## Searching crystals that contain indium for a target bulk modulus

Which of 10 crystals that contain indium reaches a bulk modulus of 171 GPa, within 6 GPa? We answer by computing candidates in turn with SevenNet-l3i5 in SevenNet.

Known values of the volume per atom, from earlier calculations, are listed for each candidate in the table.

| candidate | structure | volume per atom (Å³) |
|---|---|---|
| Sc2GaInS6 | R3 | 21.173 |
| AlIn2P2N | Imm2 | 19.992 |
| ScAlGaInO6 | Cm | 12.177 |
| Nb6InPt | Pm-3 | 18.205 |
| Al2In4Sb3N3 | Cm | 21.661 |
| Hf3InN4 | Pm-3m | 12.058 |
| Ga2In3Sb5 | C2 | 33.706 |
| ScAlInN3 | C2/m | 11.202 |
| Ga2InSb3 | Cmc2_1 | 31.869 |
| AlGaInN3 | P3m1 | 12.752 |

Among crystals that contain indium, those with a larger volume per atom mostly have a lower bulk modulus, according to earlier results. The search uses this trend. We compute Al2In4Sb3N3 first and obtain 39 GPa. The value lies below the target, so we move to a smaller volume per atom. ScAlInN3 has 11.202 Å³ and gives 177 GPa. This lies within the tolerance, so this crystal is the one looked for.